**Adjustment of pressure to reach the required volume per atom of Zn2TeSe (P-4m2)**

Objective: find the pressure at which the volume per atom of Zn2TeSe (P-4m2) reaches 24.0 Å³, within 0.1 Å³. Method: Stillinger-Weber calculations in LAMMPS 22 Jul 2025. Only the settings 0, 2, 4 and 6 GPa can be run.

Starting at 0 GPa, the calculation gives 25.6 Å³. Value so far: too high. Known behaviour: pressure lowers the volume per atom. Next setting: 4 GPa, result 24.4 Å³.

By a linear estimate, the target lies at about 5.3 GPa. Running at the nearest available setting, 6 GPa, gives 23.9 Å³. This is within tolerance of the target, and the search ends.

The runs are summarized below in the sequence in which they were carried out.

```
pressure (GPa)  volume per atom (Å³)
0                               25.6
4                               24.4
6                               23.9
```